For KBr (rock salt), the band gap should reach 5.146 eV, within 0.020 eV. The task is to find the pressure at which this happens. Each run is an rSCAN calculation in Quantum ESPRESSO 7.5. The crystal structures had been relaxed with r2SCAN before these calculations. Results can be computed for 0, 1, 2 and 3 GPa, but not for any other setting.

The first calculation is at 0 GPa. The result is 4.875 eV. The first result, taken at the outermost setting, was under the target. The search can only move one way from there, so 1 GPa followed, giving 5.029 eV.

I drew a straight line through the last two results. It meets the target at about 1.8 GPa. The nearest setting is 2 GPa, which gives 5.160 eV. The result matches 5.146 eV within the tolerance. So the search stops after three runs.